**Matching a desired Young's modulus within crystals of four elements**

Among 11 crystals of four elements, the one with a Young's modulus of 128 GPa, within 8 GPa, was sought. The Young's modulus was calculated for one candidate at a time with MACE-MPA-0 in MACE. Earlier calculations have provided the volume per atom for each candidate. These values are given below.

| candidate | volume per atom (Å³) |
|---|---|
| FeNiPdPt (P4/mmm) | 13.8 |
| Ca10ZnCdO12 (C2/m) | 13.7 |
| VWSi3Ge (Amm2) | 13.6 |
| SrTiRu2Si2 (P4mm) | 20.1 |
| Si5Ge2PbC4 (R3) | 14.9 |
| SnPb3Te3S (P4/mmm) | 33.1 |
| AlCoBi2O6 (P4/mmm) | 11.1 |
| CoNiRu2Si4 (Pm) | 12.9 |
| Sr2Pb2As3Cl3 (Cm) | 30.4 |
| Ba2TaSbO6 (P4/mmm) | 15.6 |
| BaSc2SnO6 (R3) | 13.9 |

For crystals of four elements, earlier results indicate that the Young's modulus is mostly lower where the volume per atom is larger. This was taken into account when the candidates were chosen.

The first candidate is AlCoBi2O6, whose Young's modulus was calculated as 212 GPa.

A crystal with a larger volume per atom was needed after this high value, and Ba2TaSbO6, at 15.6 Å³, was calculated, giving 140 GPa.

Too high a result led to the choice of a crystal with a larger volume per atom, namely SrTiRu2Si2 (20.1 Å³), which yielded 74 GPa.

A volume per atom between 15.6 Å³ and 20.1 Å³ was indicated for the wanted crystal by the results obtained so far and by the rule that guided the search. No remaining candidate has a volume per atom within that range, and the search was concluded with no crystal found after three runs. The closest value among the crystals examined was 140 GPa, for Ba2TaSbO6.